This search covered 8 crystals that contain cadmium and sought a longitudinal speed of sound of 4.82 km/s, within 0.10 km/s. Each candidate was calculated individually with SevenNet-0+D3(BJ) using SevenNet.

Each candidate is listed below together with its known mean atomic mass.

\begin{tabular}{lr}
\hline
candidate & mean atomic mass (u) \\
\hline
Zn2BeCdTe2Se2 (Cmm2) & 83.2 \\
Mg8ZnCdO10 (C2/m) & 26.6 \\
Sc2Cd3SnO8 (Cm) & 48.1 \\
MgCdHg2Te4 (Pm) & 131.0 \\
MgCdGeSnO6 (R3) & 42.4 \\
CdCS3 (R-3c) & 44.1 \\
ZnBe2Cd3Se6 (P1) & 74.5 \\
MgCdGe2As4 (I-4) & 72.7 \\
\hline
\end{tabular}

Candidates were chosen according to earlier findings for crystals that contain cadmium, in which a higher mean atomic mass mostly accompanied a lower longitudinal speed of sound. The search started with Zn2BeCdTe2Se2 and obtained 3.73 km/s. As the result was too low, MgCdGe2As4 followed, with a lower mean atomic mass of 72.7 u. It gave 3.93 km/s. Since the value fell short of the target, the next candidate was chosen with a lower mean atomic mass. The calculation for Sc2Cd3SnO8 (48.1 u) yielded 4.76 km/s. This value fell within the tolerance, so the crystal was accepted and the search was concluded.